**Setting the lattice parameter c of GeTe (R3m) by varying the pressure**

We search for the pressure at which the lattice parameter c of GeTe (R3m) equals 10.485 Å within 0.030 Å, using r2SCAN in GPAW 26.7.0. Runs can only be done at 0, 1, 2, 3 and 4 GPa. Nothing in between is available.

A first run at 0 GPa gives a value of 10.969 Å. We know that pressure usually shortens the lattice parameters. With the value so far too high, the next setting to try is 1 GPa. It gives 10.752 Å.

A straight line through the last two runs reaches the target at about 2.2 GPa. The nearest available setting is 2 GPa, which gives 10.592 Å. Joining the last two results by a straight line gives about 2.7 GPa for the target. At 3 GPa, the nearest setting, the result is 10.464 Å. The target of 10.485 Å is met within the tolerance, and the search finishes after four runs.